## A search over the pressure for the lattice parameter c of MgZnO2 (R3m)

The aim of this search is to find the pressure at which the lattice parameter c of MgZnO2 (R3m) reaches 15.792 Å, within 0.020 Å. The question is answered with PBE calculations in VASP 6.6.1. It should be kept in mind that the runs are restricted to the settings 0, 3, 6 and 12 GPa.

As a starting point, a run at 12 GPa yields 15.455 Å. Pressure usually shortens the lattice parameters, as is known from physics. With the current value too low, this fixes the side on which the next setting lies, and 3 GPa was therefore run. Its result was 15.779 Å. This result lies close enough to the target, so no further runs are needed.